### Pressure needed for a chosen volume per atom in HfSnO4 (Cmmm)

This search uses PET-OMat-S in UPET to find out at which pressure the volume per atom of HfSnO4 (Cmmm) comes to 12.22 Å³, within 0.02 Å³. Runs can be done only at 0, 2.5, 5 and 7.5 GPa, and at no other settings.

First up is 5 GPa, giving 12.37 Å³.

So far the result is too high, and pressure lowers the volume per atom. That points to 7.5 GPa, and the run there gives 12.23 Å³. This is close enough to 12.22 Å³, and the search ends.